The question was which of 9 crystals of the NiAs type had a density of 9.4 g/cm³, within 0.3 g/cm³. We calculated the density one candidate at a time, with PET-OMAD-S in UPET 0.3.1. The table below gave the mean atomic mass of each candidate, known before the search started.

```
candidate  mean atomic mass (u)
TiO                       31.93
NiSb                      90.23
LuS                      103.52
RuSi                      64.58
TiTe                      87.73
InP                       72.90
PtSn                     156.90
PtSb                     158.42
TaAs                     127.94
```

Earlier work on crystals of the NiAs type had shown that a higher mean atomic mass mostly meant a higher density, so we chose accordingly.

1. The search began with InP, at 5.8 g/cm³.
2. Since the result was below the target, we moved to a higher mean atomic mass and took TaAs (127.94 u), which gave 12.4 g/cm³.
3. From the last two results, a straight line gave about 102.92 u as the mean atomic mass to aim for. Among the remaining crystals LuS was closest, at 103.52 u, and it gave 8.9 g/cm³.

So this is where the search ended. From the results so far and the rule we followed, the crystal we wanted should have had a mean atomic mass between 103.52 u and 127.94 u, but none of the untried candidates fell in that range. The closest we got was LuS, at 8.9 g/cm³, and that was after three runs.